Task: find the pressure at which the volume per atom of MnCoNi6 (R-3m) reached 10.48 Å³, within 0.04 Å³. Calculations were run with PBEsol in VASP 6.6.1. Only the settings 0, 4, 8 and 16 GPa were available for runs.

First run at 0 GPa: 10.71 Å³.

The value so far was too high. Since pressure lowers the volume per atom, the next run used 4 GPa, on the side this pointed to, and gave 10.51 Å³.

The result lay within the tolerance, so the search stopped there.